The task is to find the biaxial strain in the (11-20) plane that brings the density of KLaBrN (R3m) to 4.43 g/cm³, within 0.01 g/cm³. Each run is a calculation with PET-OMat-S+D3(BJ) in UPET 0.3.1. Only the settings -0.8, 0, +0.8 and +1.6 % can be computed. Values between them are not available.

We begin at 0 %. The result is 4.53 g/cm³. The current value is too high. We recall that stretching a crystal usually lowers its density. This points to +0.8 % as the next setting, and the calculation gives 4.49 g/cm³.

The last two runs define a straight line. It meets the target at roughly +2.00 %. The closest setting available is +1.6 %, with a result of 4.44 g/cm³. The result is close enough to 4.43 g/cm³. The search is complete after three runs.

All runs are collected in the following table. They appear in the order of calculation.

\begin{tabular}{lr}
\hline
strain (\%) & density (g/cm³) \\
\hline
0 & 4.53 \\
0.8 & 4.49 \\
1.6 & 4.44 \\
\hline
\end{tabular}